Adjusting thickness of a film with (110) faces to reach a target mean nearest-neighbour distance in Al7Cu (Pmmm)

The aim is to find the thickness of a film with (110) faces at which the mean nearest-neighbour distance of Al7Cu (Pmmm) reaches 2.7543 Å, within 0.0009 Å, using EAM calculations in LAMMPS. At present, the calculations can be carried out at 4.6, 6.8, 9.1 and 11.4 Å only.

The search begins at 9.1 Å, which gives 2.7563 Å. Since the value is too high and a single run gives no direction, 6.8 Å is tried next, with a result of 2.7541 Å. Here the result falls within the tolerance around the target 2.7543 Å, and the search ends.